The aim is to find, among 14 crystals of space group P-4m2, one with a transverse speed of sound of 2.7 km/s, to within 0.1 km/s. The transverse speed of sound is calculated with PET-OMAD-S in UPET, one candidate at a time.

Each candidate's mean atomic mass is known in advance:

| candidate | mean atomic mass (u) |
|---|---|
| AlInP2 | 50.9 |
| Na2InCuP2 | 47.7 |
| HgCdSe2 | 117.7 |
| Ga3AlAs4 | 67.0 |
| MgCd3Te4 | 109.0 |
| Cu2ICl | 72.4 |
| GaAlSb2 | 85.1 |
| Al2AsP | 40.0 |
| GaAlN2 | 31.2 |
| GaAlP2 | 39.7 |
| Ga3InB2P6 | 44.3 |
| GaAlAs2 | 61.6 |
| YTaGa3Ag3 | 100.3 |
| GePb2C | 124.8 |

Earlier results suggest that, within crystals of space group P-4m2, the transverse speed of sound is mostly lower where the mean atomic mass is higher. This informs the next choice. The first candidate is AlInP2, with a transverse speed of sound of 3.0 km/s. The last result is too high, so a crystal with a higher mean atomic mass comes next: GaAlAs2, at 61.6 u. It gives 2.9 km/s. A straight line through the last two results puts the target at a mean atomic mass of about 83.0 u. Of those left, GaAlSb2 comes nearest (85.1 u) and gives 2.4 km/s. Drawing a straight line through the last two points gives a mean atomic mass of roughly 71.0 u. Nearest among the rest is Cu2ICl (72.4 u), yielding 1.6 km/s. The rule of thumb fails for Cu2ICl, whose result lies further from the target. The mean atomic mass is not the only factor. The search goes on. As the value is below the target, Ga3AlAs4 is chosen next for its lower mean atomic mass of 67.0 u. It yields 2.7 km/s. Target met: Ga3AlAs4 gives 2.7 km/s, after five runs in all.